**Finding a target band gap among crystals that contain gallium**

Goal: a band gap of 3.245 eV, to within 0.100 eV. The candidates are 13 crystals that contain gallium. PBE calculations in ABINIT are run for one at a time. All structures come from an earlier relaxation with PBEsol. Known beforehand is the mean atomic mass of each candidate:

| candidate | mean atomic mass (u) |
|---|---|
| AlGaAg2Se4 (I-4) | 79 |
| GaInSb2 (P3m1) | 107 |
| AlGaSbP (P3m1) | 62 |
| Y2GaInN4 (R3m) | 52 |
| Ga2Te5 (I4/m) | 111 |
| AlGa2N3 (P6_3mc) | 35 |
| ScAlGaInO6 (R3) | 35 |
| GaB3P4 (P-43m) | 28 |
| Ga4AgAu (Pmn2_1) | 97 |
| Sc3GaN4 (P-43m) | 33 |
| Sc2V2AlGaAs2 (Pm) | 55 |
| GaBP2O8 (P-4) | 23 |
| AlGa2N3 (Cmc2_1) | 35 |

A rule from earlier results applies to crystals that contain gallium. Those with a higher mean atomic mass mostly have a smaller band gap. So the mean atomic mass guides the choice.

Candidate one is Y2GaInN4. Its calculated band gap is 1.083 eV.

This falls short. A lower mean atomic mass should help, so GaBP2O8 is tried. Its mean atomic mass is 23 u, its result 5.550 eV.

Too high. We move to a higher mean atomic mass and pick ScAlGaInO6 (35 u). The result is 3.177 eV.

The result matches 3.245 eV within the tolerance. The search among the crystals stops here.